The question here is which of 12 iron-doped crystals has a substitution energy of 2.305 eV, within 0.100 eV. The substitution energy was calculated with PBEsol in Quantum ESPRESSO 7.5, for one candidate at a time. The following table lists the distance to the site's neighbours of each candidate, taken from earlier calculations.

```
candidate  crystal structure                             defect  mean distance to neighbours (Å)
MgRuSn4               I4/mcm         Fe-doped, cell of 24 atoms                             2.80
Ti2VN3                I4/mmm         Fe-doped, cell of 30 atoms                             2.12
MoS2                       –  Fe-doped, sheet, cell of 36 atoms                             2.27
AlRu               CsCl type         Fe-doped, cell of 32 atoms                             2.61
MnAl2Ni3              P4/mmm         Fe-doped, cell of 24 atoms                             2.48
TiVCN                    R3m         Fe-doped, cell of 28 atoms                             2.11
V3Co                   Pm-3n         Fe-doped, cell of 32 atoms                             2.56
MoN                 P6_3/mmc         Fe-doped, cell of 32 atoms                             2.14
CrCo2Si              Heusler         Fe-doped, cell of 32 atoms                             2.39
Pd                       fcc         Fe-doped, cell of 27 atoms                             2.70
Ta2Ni                 I4/mcm         Fe-doped, cell of 24 atoms                             2.56
SiC                   P6_3mc         Fe-doped, cell of 32 atoms                             1.89
```

Earlier results for iron-doped crystals show that those with a larger distance to the site's neighbours mostly have a lower substitution energy. We use this to guide the choice of candidates.

Starting with Fe-doped Pd, we obtain a substitution energy of 1.010 eV. The result falls short of the target, which points to a crystal with a smaller distance to the site's neighbours. For Fe-doped MnAl2Ni3, with 2.48 Å, the value is 0.629 eV. The result for Fe-doped MnAl2Ni3 moved away from the target, against the rule of thumb, so the distance to the site's neighbours is not all that matters here. The search continues nonetheless. Since the result is too low, we moved to a smaller distance to the site's neighbours and calculated Fe-doped MoN (2.14 Å), obtaining 1.212 eV. This is too low, so the next candidate should have a smaller distance to the site's neighbours. We chose Fe-doped SiC, with a distance to the site's neighbours of 1.89 Å, which gives 3.519 eV. Fitting a straight line to the last two results gives a distance to the site's neighbours of about 2.02 Å for the target. The next candidate is Fe-doped TiVCN (2.11 Å), the nearest one remaining, which gives 3.845 eV. For Fe-doped TiVCN, the value moved away from the target instead of toward it. Clearly the distance to the site's neighbours is not the only factor, but the search goes on. Since the result is too high, we moved to a larger distance to the site's neighbours and calculated Fe-doped Ti2VN3 (2.12 Å), obtaining 2.245 eV. This crystal is the one we were looking for, and the search ends here.